At which biaxial strain in the (11-20) plane does the density of V6BiSb (P-6m2) reach 8.17 g/cm³, within 0.02 g/cm³? Calculations with PBE in VASP answer this question. Runs are restricted to 0, +1, +2 and +3 %, and no intermediate settings can be computed.

The first run, at 0 %, gives 8.27 g/cm³. Because stretching a crystal usually lowers its density, a value that is too high calls for a move toward +1 %. The run there gives 8.17 g/cm³. The target of 8.17 g/cm³ is met within the tolerance, and no further runs are needed.